The aim is to find the strain along the line at right angles to a shortest lattice vector under uniaxial stress at which the electron affinity of WMoSe4 (single layer) reaches 3.90 eV, within 0.01 eV. This is determined by calculations with SCAN in VASP. The geometries were taken from an earlier relaxation with PBE. The runs are restricted to the settings 0, +0.75, +1.5 and +2.25 %.

The search was started at 0 %, where a value of 3.85 eV was obtained.

A value that was too low was obtained with the first run, which used an extreme setting. Settings on one side only are left to be tried. +1.5 % was run next and yielded 3.95 eV.

From a straight line through the last two points, the target is expected at approximately +0.75 %, so the nearest available setting, +0.75 %, was used next, giving 3.90 eV.

With 3.90 eV at +0.75 %, the target is met, and the search ends after three runs.